We look for the biaxial strain in the (0001) plane that gives ScInO3 (R32) a band gap of 3.623 eV, within 0.020 eV. Each run is an r2SCAN calculation in VASP. Only the settings -1, 0, +1 and +2 % can be used for the runs.

At 0 %, the first run gives 3.505 eV. The value is too low. We do not yet know the direction. A second run at +2 % gives 3.216 eV. A straight line through the last two runs reaches the target at about −0.8 %. The nearest available setting is −1 %. It gives 3.631 eV. The result is within the tolerance. The search is done.

All runs are collected in the following table, in the order in which they were made.

```
strain (%)  band gap (eV)
0                   3.505
2                   3.216
−1                  3.631
```